The aim is to find the biaxial strain in the (001) plane that brings the strain normal to the plane of CuAgHgI4 (P222) to -1.027 % within 0.200 %, using GFN1-xTB calculations performed in tblite. The available runs are restricted to the settings -2, -1, +1 and +2 %.

A first calculation at -2 % gives 2.203 %.

As the current value is too high and a crystal that is stretched in a plane usually gets thinner across it, the search moves to -1 %. The result there is 1.099 %.

The last two results, joined by a straight line, reach the target at roughly +0.9 %. At +1 %, the nearest available setting, the result is -1.084 %.

This lies within the tolerance, and the search is complete after three runs.